Which of 10 crystals that contain hafnium has a minimum direct gap of 3.318 eV, within 0.090 eV? Candidates are calculated one at a time with LDA in SIESTA 5.4.2. The table below lists the mean nearest-neighbour distance of each candidate, taken from earlier calculations.

| candidate | structure | mean nearest-neighbour distance (Å) |
|---|---|---|
| SrHfO3 | cubic perovskite | 2.20 |
| HfTiO4 | P-4m2 | 1.97 |
| HfS2 | P6_3mc | 2.51 |
| Li2HfPbSe4 | Pmm2 | 2.69 |
| Zr2HfTiO8 | C222 | 1.99 |
| HfTi2O6 | I4/mmm | 2.08 |
| ZrHfTi2O8 | I-4 | 1.89 |
| CaHfN2 | R-3m | 2.27 |
| Hf2SnPbO6 | P4/mmm | 2.20 |
| HfCdO3 | C2/m | 2.04 |

The choice was guided by earlier results for crystals that contain hafnium, in which a larger mean nearest-neighbour distance mostly comes with a smaller minimum direct gap. The search begins with CaHfN2, which gives 1.038 eV. The value is below the target, and ZrHfTi2O8, with a smaller mean nearest-neighbour distance of 1.89 Å, is tried next. It gives 3.303 eV. This crystal is therefore the one that was looked for.